Using PBE in VASP 6.6.1, we look for the strain along [100] under uniaxial stress that brings the uniaxial stress of Nb2AsP (Cm) to −3.6 GPa, within 0.4 GPa. Only the settings -2, -1, +1 and +2 % are available for runs.

At +1 %, the first value obtained is 2.0 GPa.

The current value is too high. It is known that more stretching needs more tensile stress, so −1 % is the sensible next step. The run at −1 % gives −1.6 GPa.

From a straight line through the last two runs, the target should lie near −2.1 %. A run at −2 %, the nearest setting on offer, gives −3.5 GPa.

This meets the target of −3.6 GPa within the tolerance, so no further runs are needed.